In this exercise, the share of Cd replaced by Be is varied until the maximum zone-centre vibration frequency of CdTe (zinc blende) lies within 20.0 cm⁻¹ of 493.9 cm⁻¹. The maximum zone-centre vibration frequency is calculated with PBEsol in Quantum ESPRESSO 7.5. For this exercise, the available settings are limited to 0, 25, 75 and 100 %.

A first calculation at 100 % yields 545.8 cm⁻¹.
Since the starting setting was an extreme one and its result came out too high, the search can only move in one direction. Trying 25 % gives 406.2 cm⁻¹.
Drawing a straight line through the last two results gives an estimate of about 72 %. We run at 75 %, the nearest available setting, and get 480.6 cm⁻¹.
The target of 493.9 cm⁻¹ is now met within the tolerance, and the search is complete.

In the table that follows, the runs described above are given in the same order as they were run.

```
share replaced (%)  max. vibration at Γ (cm⁻¹)
100                                      545.8
25                                       406.2
75                                       480.6
```